At what pressure does Fe2NiSi (F-43m) reach a maximum atomic spin moment of 2.18 μB, to within 0.01 μB? Calculations with LDA in FLEUR MaX-R8.1 answer this. Structures were not relaxed in these runs but taken from a prior relaxation with PBEsol. Only the settings 0, 5, 10, 15 and 20 GPa are available for runs.

The search begins with a run at 0 GPa, giving 2.32 μB.

With the first run at the end of the available range and its result too high, the search can only move one way. Next is 5 GPa, which gives 2.27 μB.

A linear estimate from the last two runs gives about 14.0 GPa. The nearest setting we can use is 15 GPa, and it yields 2.18 μB.

That is within the tolerance, and the search is complete.